**Matching a desired volume per atom within a set of crystals of three elements**

We wish to identify which of 14 crystals of three elements comes within 0.6 Å³ of a volume per atom of 11.9 Å³. Each candidate is calculated separately in UPET with PET-OMat-S. To guide the search we use the mean atomic mass, which is known for each candidate and shown in the following table.

| candidate | structure | mean atomic mass (u) |
|---|---|---|
| Zr3HfSi4 | Pm | 70.56 |
| GaIn3O6 | R32 | 51.02 |
| CaTiGa4 | P6/mmm | 61.14 |
| LiFeP | P4/nmm | 31.25 |
| TiNbO4 | Cmmm | 34.13 |
| ScAgGe | P-62m | 75.15 |
| HgPbSe2 | P-4m2 | 141.43 |
| Zr6BiSb | P-6m2 | 109.76 |
| CoNiPt | P4/nmm | 104.24 |
| In2AsN | P3m1 | 79.64 |
| Ta4AsP3 | C2 | 111.46 |
| CrWN | P4/nmm | 83.28 |
| GdCrGe3 | P6_3/mmc | 85.43 |
| Hf2GeSn | P3m1 | 137.08 |

It helps to know a trend seen in earlier results for crystals of three elements: a higher mean atomic mass usually comes with a larger volume per atom. We rely on this trend when picking candidates. Our starting candidate is Ta4AsP3, whose volume per atom is found to be 16.3 Å³. We are above the target, so we look for a lower mean atomic mass. The choice falls on GdCrGe3, with 85.43 u, which gives 18.5 Å³. Contrary to the rule of thumb, GdCrGe3 moves the result away from the target. We should keep in mind that other factors besides the mean atomic mass play a part. Since the value is too high, the next candidate should have a lower mean atomic mass. We take GaIn3O6 (51.02 u) and find 12.4 Å³. Its value matches the target of 11.9 Å³ within the tolerance, so this crystal is the one we sought.